# Finding the pressure that gives BaSe (rock salt) a chosen volume per atom

For BaSe (rock salt), the volume per atom depends on pressure. Which value gives 34.4 Å³, within 0.1 Å³? PBEsol calculations in VASP 6.6.1 decide. The choice of settings is fixed. Calculations can be done at 0, 0.5, 1 and 2 GPa, and at no other values.

First try: 0 GPa. This gives 35.1 Å³. Here the result is too high. It is known that pressure lowers the volume per atom. Following this, we try 1 GPa. It yields 34.3 Å³.

The result matches 34.4 Å³ within the tolerance. We stop here. Interpolating between the runs, the value would be exactly 34.4 Å³ near 0.875 GPa.